The question is which of 15 crystals of space group Cmmm that contain oxygen has a density of 5.22 g/cm³, within 0.20 g/cm³. We calculate the density with SevenNet-0 in SevenNet, one candidate at a time.

The mean atomic mass is already known for each candidate and is listed in the table below.

```
candidate,mean atomic mass (u)
NbTeO,78.8
Hf3GeO8,61.3
Ru3PbO8,53.2
HfTiO4,48.4
LiTa2AgO6,57.3
TiVO4,27.1
BaCaZr2O6,45.6
RbTa2O5,65.9
Ba2Br2O,90.1
Sr2Cl2O,52.4
Mg3ZnS2O2,29.3
MoTe2O9,41.3
RhIrO4,59.9
TaSO,76.3
BaSrZr2O6,50.3
```

Earlier results for crystals of space group Cmmm that contain oxygen show that those with a higher mean atomic mass mostly have a higher density. We use this to guide the choice of candidates.

1. The first candidate is TiVO4, and its density comes out as 4.29 g/cm³.
2. The target lies higher, so we went to a crystal with a higher mean atomic mass: Mg3ZnS2O2, at 29.3 u, which gives 3.45 g/cm³.
3. Against the rule of thumb, Mg3ZnS2O2 takes us further from the target. Clearly the mean atomic mass is not the only factor. Since the value is too low, we picked BaCaZr2O6, which has a higher mean atomic mass of 45.6 u. The result is 5.17 g/cm³.

This is within the tolerance, so this crystal is the one sought.